Density of VMoN2 (P4/mmm) as a function of pressure

For VMoN2 (P4/mmm), the density depends on the pressure. Using PET-OMAD-S in UPET, we search for the pressure that gives 8.21 g/cm³, within 0.02 g/cm³. Consider only 0, 5, 10, 15 and 20 GPa, since runs at any other setting are not possible here.

A first calculation at 0 GPa gives 7.86 g/cm³. With the value too low, the next setting is chosen on the side indicated by the fact that pressure raises the density. This is 10 GPa, and the result is 8.09 g/cm³. The line through the two most recent results meets the target at roughly 15.2 GPa. Rounded to an available setting, this is 15 GPa, giving 8.22 g/cm³. This meets the target of 8.21 g/cm³ within the tolerance. The search ends after three runs.

All runs are tabulated below in the order performed.

```
pressure (GPa)  density (g/cm³)
0                          7.86
10                         8.09
15                         8.22
```